A crystal with a given minimum direct gap among crystals of space group C2/m

We search 11 crystals of space group C2/m for a minimum direct gap of 4.946 eV, allowing 0.200 eV. One candidate at a time is calculated with GLLB-SC in GPAW 26.7.0. Before these calculations, all structures were relaxed with a different method, PBE.

Known values of the mean atomic mass for the candidates are listed here.

| candidate | mean atomic mass (u) |
|---|---|
| GePbBr4 | 99.91 |
| Si3Ge2 | 45.90 |
| Al2Se3 | 58.18 |
| Al2S3 | 30.03 |
| MgZnO2 | 30.42 |
| Sc2Ge3Te3Se3 | 84.32 |
| ScGaN2 | 35.67 |
| ZrSi3O8 | 25.29 |
| TiO2 | 26.62 |
| Pb5Te2Se3 | 152.81 |
| Al2O3 | 20.39 |

The choice of candidate rests on a trend from earlier results for crystals of space group C2/m. Those with a higher mean atomic mass mostly show a smaller minimum direct gap.

First comes Sc2Ge3Te3Se3, whose minimum direct gap is 1.042 eV. The value falls short of the target. A crystal with a lower mean atomic mass is next, Al2O3 with 20.39 u, and it gives 8.020 eV. A straight line through the last two results puts the target at a mean atomic mass of about 48.55 u. Of the remaining candidates, Si3Ge2 comes nearest, at 45.90 u, and gives 1.204 eV. The linear estimate from the last two results places the target near a mean atomic mass of 31.89 u. The closest candidate left is MgZnO2 (30.42 u), which yields 4.155 eV. A straight line through the last two points reaches the target at a mean atomic mass near 26.27 u. Closest among the rest is TiO2, with 26.62 u, giving 5.082 eV. The match is within the tolerance, so the search over crystals is complete.